The target was a minimum direct gap of 3.04 eV for SiGe3N4O2 (P1), within 0.01 eV, reached by varying the strain along [010] under uniaxial stress. The calculations used PBE in Quantum ESPRESSO. Runs were possible only at -1.6, -0.8, 0, +0.8 and +1.6 %.

A first calculation at -0.8 % returned 3.17 eV. One run above the target left the direction open, so the next was made at -1.6 %. It gave 3.22 eV. A straight line through the last two runs reached the target at about +1.28 %. The nearest available setting, +1.6 %, gave 3.04 eV. As this lay within the tolerance, the search stopped here, having used three runs.